Finding the biaxial strain in the (0001) plane that gives Ru (hcp) a chosen c-axis Drude plasma energy

The aim here is to find the biaxial strain in the (0001) plane that gives Ru (hcp) a c-axis Drude plasma energy of 9.276 eV within 0.020 eV. All calculations were done with PBEsol in Quantum ESPRESSO 7.5. Only 0, +1, +2 and +3 % can be used as settings.

Starting at 0 %, I obtain 9.521 eV.

First run: an extreme setting, and the value is too high. There is nothing further out in that direction, so the search moves the other way. +2 % gives 9.287 eV. This falls within the tolerance, which ends the search after two runs.